This search looks among 11 point defects in crystals that contain arsenic for one with a change in volume per atom of 2.0 %, within 0.1 %. Candidates are calculated one by one with GFN1-xTB in tblite. The distance to the site's neighbours of every candidate is known from earlier calculations. We list them below.

```json
[
  {"candidate": "Al4As3P", "crystal structure": "Pmm2", "defect": "Te-doped, cell of 32 atoms", "mean distance to neighbours (Å)": 2.625},
  {"candidate": "Al2Ga2InAs5", "crystal structure": "R3m", "defect": "25% Si", "mean distance to neighbours (Å)": 2.371},
  {"candidate": "Al3Ga3As4P2", "crystal structure": "P3m1", "defect": "In-doped, cell of 36 atoms", "mean distance to neighbours (Å)": 2.633},
  {"candidate": "AlGa4As5", "crystal structure": "I-4", "defect": "Sn-doped, cell of 40 atoms", "mean distance to neighbours (Å)": 2.695},
  {"candidate": "AlGa2In2As5", "crystal structure": "R3m", "defect": "Hg-doped, cell of 30 atoms", "mean distance to neighbours (Å)": 2.590},
  {"candidate": "Al2GaAs2P", "crystal structure": "Cm", "defect": "Te-doped, cell of 36 atoms", "mean distance to neighbours (Å)": 2.647},
  {"candidate": "B5As2N3", "crystal structure": "R3m", "defect": "25% Sn", "mean distance to neighbours (Å)": 2.383},
  {"candidate": "InAs", "crystal structure": "zinc blende", "defect": "Ge-doped, cell of 32 atoms", "mean distance to neighbours (Å)": 2.400},
  {"candidate": "Al2Ga2AsP3", "crystal structure": "Amm2", "defect": "12.5% Cd", "mean distance to neighbours (Å)": 2.667},
  {"candidate": "GaAs", "crystal structure": "wurtzite", "defect": "Pb-doped, cell of 36 atoms", "mean distance to neighbours (Å)": 2.780},
  {"candidate": "Al2Ga3As2P3", "crystal structure": "Cm", "defect": "16.7% Hg", "mean distance to neighbours (Å)": 2.671}
]
```

Among point defects in crystals that contain arsenic, a larger distance to the site's neighbours mostly goes with a larger change in volume per atom. This follows from earlier results and guides the search.

The first candidate is In-doped Al3Ga3As4P2. Its change in volume per atom comes out at 0.3 %. Since the value is too low, we move to a larger distance to the site's neighbours. The candidate is Pb-doped GaAs (2.780 Å), which gives 2.0 %. This crystal is the one we looked for. The search ends here.